Which of the crystals that contain cadmium reaches the wanted elastic constant C12?

Which of 12 crystals that contain cadmium has an elastic constant C12 of 43 GPa, within 3 GPa? We calculate the elastic constant C12 one candidate at a time with PET-OMat-S in UPET 0.3.1. For each candidate, the volume per atom is already known from earlier calculations:

| candidate | volume per atom (Å³) |
|---|---|
| CdSnS2 (R-3m) | 23.0 |
| CdNi2Pb (P-6m2) | 18.1 |
| CaCdFe4O8 (R3m) | 12.4 |
| MgCdNi4O8 (I-4m2) | 10.9 |
| CdFe6Si (R-3m) | 12.3 |
| MgZn2Cd2S5 (R3m) | 23.1 |
| MnCdAsCl (R3m) | 27.7 |
| CdCo2SnO6 (R3) | 10.9 |
| MnZnCd2O4 (P3m1) | 15.1 |
| CdPbSe2 (P6_3mc) | 31.6 |
| ZnCd3Se4 (P-43m) | 28.2 |
| Cd4SnSe5 (R-3m) | 24.6 |

For crystals that contain cadmium, earlier results show that the elastic constant C12 mostly falls as the volume per atom rises, with a larger volume per atom giving a lower elastic constant C12. This steers the search.

First we calculate ZnCd3Se4 and obtain 39 GPa. The result is too low, so we move to a crystal with a smaller volume per atom: MnCdAsCl, with 27.7 Å³. It gives 32 GPa. The result for MnCdAsCl moves away from the target, against the rule of thumb, so volume per atom does not decide everything. We continue the search. To bring the value up, we take Cd4SnSe5, a crystal with a smaller volume per atom of 24.6 Å³. The result is 38 GPa. By linear estimate from the last two results, the target lies near a volume per atom of 22.0 Å³. The closest remaining candidate, CdSnS2 at 23.0 Å³, gives 47 GPa. The linear estimate through the last two points is a volume per atom of 23.7 Å³. The nearest candidate still open is MgZn2Cd2S5, with 23.1 Å³. The result is 44 GPa. The result identifies this crystal as the one sought, which completes the search.